I looked for the pressure at which Si3N4 (P6_3/m) has a lattice parameter a of 7.51 Å, allowing 0.01 Å either way, and used non-SCC DFTB in DFTB+ for every run. The available settings are 0, 4, 8 and 16 GPa. No runs are possible between or beyond these values.

My first run was at 0 GPa. It gave 7.63 Å. At this point the result was too high. It is known that pressure usually shortens the lattice parameters, and that told me which side to search on. The next setting was 8 GPa, with a result of 7.57 Å. Following a straight line through the last two runs leads to about 16.0 GPa. The nearest available setting, 16 GPa, gave 7.51 Å. Since this lies within the tolerance, no further runs were needed. The search took three runs in total.